### Finding a wanted formation energy among crystals that contain titanium

The task is to find which of 9 crystals that contain titanium has a formation energy of -1.333 eV/atom, within 0.080 eV/atom. The formation energy is calculated for one candidate at a time, with r2SCAN in the unnamed code.

For each candidate, the volume per atom is known from previous calculations. The table collects these values.

```
candidate  structure  volume per atom (Å³)
Ti3Mo2          R-3m                 16.20
TiTaN2        P4/mmm                 10.10
KTi2FeO6      P4/mmm                 11.25
TiB             Pnma                 10.59
TiCo4Mo        F-43m                 11.78
Ti2W            Cmcm                 16.47
Ti5SnN6         C2/m                 10.06
HfTi2WSi4         Pm                 14.99
TiNi4SiO8      F-43m                  9.79
```

The candidates are crystals that contain titanium. For such crystals that contain titanium, earlier results link a larger volume per atom with a higher formation energy in most cases. The choice relies on this link.

First candidate: TiNi4SiO8. The calculation gives -2.022 eV/atom. The result is too low. Next comes TiCo4Mo, with a larger volume per atom of 11.78 Å³. Its value is 0.066 eV/atom. Drawn straight through the last two results, the line meets the target near 10.45 Å³ in volume per atom. TiB comes nearest of the rest, at 10.59 Å³. The value is -0.901 eV/atom. The last two results suggest, on a straight line, a volume per atom of about 10.06 Å³. The nearest candidate still open is Ti5SnN6 (10.06 Å³). Its result is -1.384 eV/atom. This is the crystal sought. The search is complete.